**Selecting from crystals of space group R-3m that contain sulfur by density**

Which of 14 crystals of space group R-3m that contain sulfur has a density of 2.374 g/cm³ within 0.200 g/cm³? The density is calculated with r2SCAN in the unnamed code, one candidate at a time.

For all candidates, the mean atomic mass is known beforehand and listed below.

```
candidate,mean atomic mass (u)
Ti2Ni3S2,47.99
Sn2TeS3,76.87
AlCuS2,38.66
Ge8Te4SeS3,79.16
SnSb2Te2S2,97.36
Sn8Te4SeS3,102.20
Sc2SeS,50.24
TlBiS2,119.37
MgS2,29.48
NaLuS2,65.52
Ni3SnPbS2,80.87
Sn4TeS3,87.33
Sn2Pb3S5,101.93
Pb8Te4SeS3,146.45
```

For crystals of space group R-3m that contain sulfur, earlier results indicate that the density is mostly higher where the mean atomic mass is higher. This guides the choice.

1. The search begins with Sn4TeS3, with a density of 5.513 g/cm³.
2. Being too high, the result calls for a lower mean atomic mass. MgS2, with 29.48 u, gives 2.385 g/cm³.

It is thus the crystal sought, identified after two runs.